At which share of Cl replaced by Br does the electronic permittivity of Rb2TeCl6 (Fm-3m) reach 3.85, within 0.05? This is answered here by calculations with LDA in the unnamed code. For reference, the available settings are 0, 16.7, 50, 83.3 and 100 %, and no others.

We begin at 50 %, which gives 4.32. That lies too high. To see how the value responds, a second run follows at 100 %, giving 4.85.

A linear estimate from the last two runs puts the target near 6 %. The closest setting that can be used is 0 %, and it gives 3.85. This lies within the tolerance, so the search ends after three runs.